## Search for the strain along [001] under uniaxial stress at which Sr2ZrSnO6 (I4/m) reaches a given uniaxial stress

Goal: a uniaxial stress of -2.3 GPa for Sr2ZrSnO6 (I4/m), within 0.4 GPa, by varying the strain along [001] under uniaxial stress. All runs use PBEsol in ABINIT. The available settings are -1.6, -0.8, +0.8 and +1.6 %. Runs at other settings are not possible.

The first run, at +0.8 %, gives 2.1 GPa. The current value is too high. Since more stretching needs more tensile stress, the next run uses -1.6 %, which gives -4.8 GPa. From a straight line through the last two results, the target lies near -0.73 %. At -0.8 %, the closest available setting, the result is -2.3 GPa. The tolerance is met, which completes the search after three runs.